The aim was to find which of 11 crystals that contain tantalum had a formation energy of -0.33 eV/atom, within 0.03 eV/atom. The formation energy was calculated for one candidate at a time with BLYP in VASP 6.6.1.

For reference, the candidates' volumes per atom from earlier calculations were as follows.

| candidate | structure | volume per atom (Å³) |
|---|---|---|
| TaMo5 | P4/mmm | 16.8 |
| TiTaSi | P-62m | 16.4 |
| Ta5NbP6 | P-6 | 19.2 |
| HfTa3C4 | P4/mmm | 11.9 |
| Ta2Ru | I4/mmm | 17.4 |
| TiTaAl2 | P4/mmm | 17.1 |
| Ti3TaSi2Ge2 | Pmmm | 16.7 |
| TaAl3 | I4/mmm | 16.5 |
| TaMo7 | P4/mmm | 16.7 |
| TiTa2Si2 | P4/mbm | 16.2 |
| Ta5NbN6 | P-6 | 12.0 |

The search drew on earlier results for crystals that contain tantalum, in which a larger volume per atom mostly coincided with a higher formation energy.

First, Ta5NbN6 was calculated. Its formation energy came out as -1.10 eV/atom. The result lay below the target. The next candidate, Ta2Ru, had a larger volume per atom (17.4 Å³) and gave -0.28 eV/atom. A straight line through the two latest results set the target near a volume per atom of 17.1 Å³, so TiTaAl2, at 17.1 Å³, was calculated next. It gave -0.32 eV/atom. With this result inside the tolerance, the crystal was identified and no further candidates were examined. The search used three runs.